Target for Sc2AlInN4 (P2/m): maximum zone-centre phonon frequency without LO shift of 708.55 cm⁻¹, tolerance 1.00 cm⁻¹. The setting varied is biaxial strain in the (001) plane. Calculations use LDA in VASP 6.6.1. Runs are possible only at -1.5, -1, -0.5 and 0 %.

The first calculation, at 0 %, returns 694.14 cm⁻¹. Starting at an end of the range gave a value that was too low. That leaves settings on one side only. The next run uses −1 % and gives 708.27 cm⁻¹. The target is met within tolerance after two runs. No further runs.